Using LDA in CP2K, we look for the pressure at which ZnSe2C2 (Pc) has a change in volume per atom of -7.149 %, give or take 0.300 %. The workflow can run calculations only at 2, 4, 6 and 8 GPa.

At 8 GPa, the first calculation gives -8.888 %.

Since the first run already sat at one end of the range and fell short, the search can only continue in one direction. The next run uses 6 GPa and returns -7.158 %.

This meets the target within the tolerance, and the search is complete after two runs.